Using PET-OMAD-S in UPET 0.3.1, we look for the biaxial strain in the (001) plane at which the strain normal to the plane of Ga2InBi2P (I-4m2) equals 2.04 % to within 0.40 %. Keep in mind that calculations are available only at -3, -1.5, +1.5 and +3 %, so the answer has to be one of these settings.

We start at −3 % and obtain 3.66 %. So far the result is too high. Recall that a crystal that is stretched in a plane usually gets thinner across it. Following that, we try +1.5 % next and obtain −1.76 %.

From the last two runs, a linear estimate gives roughly −1.7 %. The closest available choice is −1.5 %, where we find 1.80 %. The target is met within the tolerance, and the search is complete.